## Ionisation energy among films with (110) faces

We seek, among 9 films with (110) faces, a crystal whose ionisation energy is 7.506 eV to within 0.100 eV. Each candidate is calculated in turn using r2SCAN in the unnamed plane-wave code.

From earlier calculations, the candidates have the following mean nearest-neighbour distance:

```
candidate      crystal structure    film  mean nearest-neighbour distance (Å)
SnPbO3(110)                 Cmcm   9.3 Å                                 2.09
CdPb4Te5(110)               I4/m   7.1 Å                                 2.94
GeO2(110)                 rutile  15.6 Å                                 1.85
NbVO4(110)                I4_1md   7.0 Å                                 1.90
Cs4TlCl5(110)                 I4  15.1 Å                                 3.29
BAs(110)             zinc blende  11.9 Å                                 2.04
Li2VO2F(110)                C2/m   7.9 Å                                 1.91
Mg2Ge(110)          antifluorite  11.2 Å                                 2.72
V2Cd2O7(110)                C2/m  11.1 Å                                 1.80
```

For films with (110) faces, earlier results indicate that the ionisation energy is mostly lower where the mean nearest-neighbour distance is larger. The choice of candidates follows this trend. A first calculation, for Li2VO2F(110), yields an ionisation energy of 3.198 eV. The result is below target, so a smaller mean nearest-neighbour distance is called for. V2Cd2O7(110) has 1.80 Å and comes out at 7.515 eV. The result meets the target of 7.506 eV, so this is the crystal that was looked for.